For TiSiGe (F222), the mean nearest-neighbour distance depends on share of Ti replaced by Zr. The aim is a value of 2.6780 Å, within 0.0060 Å. The calculations are done with PBEsol in the unnamed code. The settings at which a calculation may be performed are restricted to 0, 25, 50, 75 and 100 %.

Start at 25 %. The result is 2.5821 Å. The result falls short of the target. A second run is needed to find the direction. At 50 % the value is 2.6279 Å. A straight line through the last two runs reaches the target at about 77 %. The nearest available setting is 75 %. It gives 2.6422 Å. The last change helped but fell short. Continue in the same direction to 100 %. There the value is 2.6818 Å. This is within the tolerance. The search ends here. An interpolation between the runs gives a setting of about 97.6 % for exactly 2.6780 Å.